We have 12 crystals that contain cadmium and want the one whose maximum zone-centre phonon frequency without LO shift is 281.3 cm⁻¹, give or take 10.0 cm⁻¹. Each candidate is calculated separately with PBEsol in the unnamed code.

For each candidate, the mean nearest-neighbour distance is known from earlier work. The table lists them.

```
candidate     structure  mean nearest-neighbour distance (Å)
CdAg2SnTe4        I-42m                                 2.75
Cd3HgSe4           P3m1                                 2.64
GdCd          CsCl type                                 3.21
Cd5HgSe6           P3m1                                 2.64
CdCu2SiSe4         Ama2                                 2.37
Zn2CdSeS2        Cmc2_1                                 2.38
Mg2Cd3Te3Se2         Cm                                 2.67
CdPbO3              R-3                                 2.17
Zn2Cd2Te3Se          C2                                 2.57
CdAg5Sn2           Pmm2                                 2.93
Be4CdSe4S          Imm2                                 2.24
Cd2HgSeS2          Imm2                                 2.55
```

Earlier results for crystals that contain cadmium show that those with a larger mean nearest-neighbour distance mostly have a lower maximum zone-centre phonon frequency without LO shift. That is a useful guide when choosing the next candidate. For Cd5HgSe6, the first one tried, the maximum zone-centre phonon frequency without LO shift is 196.1 cm⁻¹. Too low. A smaller mean nearest-neighbour distance should help, so Cd2HgSeS2 is next, with a mean nearest-neighbour distance of 2.55 Å, and it gives 280.2 cm⁻¹. So this crystal is the one, found after two runs.